Finding the strain along [010] under uniaxial stress that gives ScAlO3 (C2/m) a target mean nearest-neighbour distance

This search looks for the strain along [010] under uniaxial stress at which ScAlO3 (C2/m) reaches a mean nearest-neighbour distance of 1.921 Å, within 0.001 Å. I ran the calculations with MACE-MPA-0 in MACE. Only the settings -3, -2, -1 and 0 % are open to me for calculations.

Starting point: 0 %, result 1.927 Å. The value so far is too high. Since stretching a crystal usually moves its atoms apart, I moved to -1 %, which gave 1.925 Å.

From a straight line through the last two runs I expected the target near -3.0 %. The run at -3 %, the nearest setting, gave 1.916 Å. The linear estimate from the two latest runs is -1.9 %. Taking the nearest setting, -2 %, I obtained 1.921 Å. The result lies within the tolerance of the target, so no further runs are needed.

Below I list the complete set of runs described so far, ordered as they were made.

```
strain (%),mean nearest-neighbour distance (Å)
0,1.927
-1,1.925
-3,1.916
-2,1.921
```